The biaxial strain in the (0001) plane at which the mean nearest-neighbour distance of In2CS (P3m1) equals 2.3080 Å within 0.0010 Å is sought. Calculations are carried out with PBE+D3(BJ) in CP2K. Only the settings -1, 0, +1 and +2 % are available for runs.

At +1 %, a value of 2.2988 Å is obtained in the first run. The value obtained so far is too low. Since stretching a crystal usually moves its atoms apart, the next run is made with +2 %, which gives 2.3076 Å. This result is accepted as within the tolerance, and the search is concluded.